Si3Ge5 (P3m1): determination of the pressure that yields a target density

It is to be determined at which pressure the density of Si3Ge5 (P3m1) reaches 4.57 g/cm³, within 0.01 g/cm³. This is answered by calculations with Tersoff in LAMMPS 22 Jul 2025. Calculations can be performed only at 0, 2, 4 and 6 GPa.

Starting at 0 GPa, the first result is 4.30 g/cm³. The next setting is 2 GPa, since the value so far is too low and pressure raises the density. The run with 2 GPa returns 4.40 g/cm³. The last two runs are joined by a straight line, which meets the target at roughly 5.4 GPa. A run at 6 GPa, the nearest available setting, yields 4.58 g/cm³. The target is thereby met within the tolerance, so no further runs are made.